WMo3Si8 (Immm): finding the biaxial strain in the (010) plane that gives a chosen volume per atom

The task is to find the biaxial strain in the (010) plane that gives WMo3Si8 (Immm) a volume per atom of 13.65 Å³, to within 0.01 Å³. The volume per atom is calculated with CHGNet 0.3.0 in the chgnet package. Runs are possible at 0, +0.5, +1 and +1.5 % and at no other setting.

The search starts at +0.5 %, where the value is 13.67 Å³.

At this stage the value is too high. Because stretching a crystal usually gives it more volume, the search moves to 0 %. The result is 13.62 Å³.

The results for 0 % and +0.5 % enclose the target of 13.65 Å³. These two settings are adjacent among those available. Neither is close enough to the target. The better of the pair is +0.5 %, at 13.67 Å³. A straight line through both results crosses the target at roughly +0.30 %.